Finding the right strain along [111] under uniaxial stress for a chosen volume per atom in Fe4Co3Ni (Im-3m)

At which strain along [111] under uniaxial stress does the volume per atom of Fe4Co3Ni (Im-3m) reach 11.59 Å³, within 0.01 Å³? Calculations with PBE in VASP can answer this. Runs were possible at a fixed set of settings only. These were -2, -1, 0, +1 and +2 %.

We start at 0 %. The result is 11.48 Å³.

The current value is too low. Here the physics helps, since stretching a crystal usually gives it more volume. The next setting is therefore +2 %. It gives 11.60 Å³.

The value is within the tolerance. No further runs are needed.

Between the runs, interpolation places the exact target of 11.59 Å³ at around +1.83 %.